Screening crystals with the wurtzite structure for a chosen minimum optical phonon frequency

The search covers 13 crystals with the wurtzite structure, looking for a minimum optical phonon frequency of 20.0 cm⁻¹ within 4.0 cm⁻¹. I calculated the minimum optical phonon frequency for one candidate at a time, with LDA in GPAW. The table below lists the bulk modulus for each candidate, as known from earlier calculations.

| candidate | bulk modulus (GPa) |
|---|---|
| AlP | 90.26 |
| HgS | 66.32 |
| GaN | 215.20 |
| AlAs | 75.90 |
| CdS | 68.72 |
| ZnS | 86.90 |
| SiGe | 85.88 |
| GaAs | 76.03 |
| BP | 176.99 |
| GaP | 92.16 |
| HgTe | 44.26 |
| InN | 147.76 |
| MgS | 61.77 |

Earlier results for crystals with the wurtzite structure show that those with a higher bulk modulus mostly have a higher minimum optical phonon frequency. That gives a sensible way to choose which candidate to try. For the first run I took SiGe, and the result is 68.2 cm⁻¹. The value is too high. Going to a lower bulk modulus leads to HgTe at 44.26 GPa, which gives 19.1 cm⁻¹. This is close enough to the target of 20.0 cm⁻¹, so the search ends here, after two runs.